The search looks for the strain along [110] under uniaxial stress that brings the transverse strain of MgZnCl4 (P-4m2) to 0.43 % within 0.09 %, using r2SCAN+D3(BJ) calculations in VASP. Runs are possible only at -2, -1, +1 and +2 %.

Starting at +1 %, the result is -0.52 %. The value is too low, and a crystal that is stretched in one direction usually shrinks across it. The next setting is therefore -1 %, with a result of 0.44 %.

This is within the tolerance, so the search ends. By interpolation, the setting for exactly 0.43 % is about -0.98 %.